I looked for the share of Sc replaced by Y that gives ScN (rock salt) a shear modulus of 157.1 GPa, allowing 2.0 GPa either way. The calculations use r2SCAN+rVV10 in VASP 6.6.1. The available runs cover 0, 25, 50, 75 and 100 % and nothing in between.

The run at 100 % comes out at 130.7 GPa. My first run used a setting at one end of the available range, and the value came out too low. That left only the settings on one side. I ran 50 % next, and it gave 144.4 GPa. By a linear estimate from the last two runs, the target lies near 4 %. I run the closest available setting, 0 %, and get 170.6 GPa. A straight line through the last two runs reaches the target at about 26 %. The nearest setting available is 25 %, which gives 156.0 GPa. That is within the tolerance, so I ended the search here after four runs.